We looked for the share of Si replaced by Ge that brings the band gap of Si (P6_3/mmc) to 1.018 eV, with a tolerance of 0.060 eV, using HSE06 in PySCF. We did not relax the structures in this step. They had already been relaxed with PBE. The calculations could be done at 0, 25, 50, 75 and 100 % only.

The run at 75 % comes out at 0.443 eV.

This is lower than we want, and we need a second point to see which way to go. At 50 % we get 0.983 eV. We stopped here, since this result is within the tolerance. In total the search took two runs.